Among 10 crystals that contain strontium, a crystal with a transverse speed of sound of 2.388 km/s (tolerance 0.050 km/s) is sought. Candidates are calculated one after the other with PBEsol using VASP. The table below lists the candidates together with their volume per atom, as obtained in earlier calculations.

```
candidate	structure	volume per atom (Å³)
Sr2PtSO6	C2/m	13.976
SrRhAs	P6_3/mmc	22.571
Ba3Sr	Fm-3m	56.319
Ba2SrAl3Ge3H3	R3	20.043
SrMgO4	P2_1/c	11.900
SrAg2S2	P-3m1	21.284
NaSrSb	P-62m	31.062
SrCaCu4Si4	Cmmm	16.346
SrMgO2	P4/mmm	13.866
Sr2PCl	R-3m	29.041
```

For crystals that contain strontium, a lower transverse speed of sound has mostly been found together with a larger volume per atom in earlier results, and candidates are chosen on this basis. A first calculation is made for SrMgO2, giving 4.144 km/s. As the value lies above the target, NaSrSb is selected, having a larger volume per atom of 31.062 Å³. It gives 2.355 km/s. For NaSrSb, 2.355 km/s is found, which satisfies the target. In all, two runs were required.